Crystals that contain nitrogen: identification of a crystal with a target density

This section searches 10 crystals that contain nitrogen for a density of 5.8 g/cm³, within 0.3 g/cm³. Calculations are done individually with UPET, using PET-OMat-S.

The table below gives the mean atomic mass for each candidate.

```
candidate   structure  mean atomic mass (u)
ZrRu2N3         P-3m1                    56
Ta4Cr3RuN4       I4mm                    86
Ge2SiN4            Cc                    33
Hf2Ti3C2N3        R3m                    57
HfTaCrN3         P3m1                    76
Sc2AlIn2N5        R3m                    42
Sc3InN4          Cmmm                    38
B7As2P3N2        Imm2                    25
In4As2PN          R3m                    82
ScAl2GaN4      P4/mmm                    28
```

Among crystals that contain nitrogen, a higher mean atomic mass has mostly been found together with a higher density in earlier results. This trend is used to select candidates.

1. First run: Ge2SiN4, with a density of 5.0 g/cm³.
2. Since the value is below the target, Sc3InN4 is chosen next for its higher mean atomic mass of 38 u. It yields 5.3 g/cm³.
3. A linear estimate from the last two results gives a mean atomic mass of roughly 46 u. The closest remaining candidate is Sc2AlIn2N5 (42 u), with a result of 6.0 g/cm³.

The crystal therefore matches the target, and no further candidates are needed.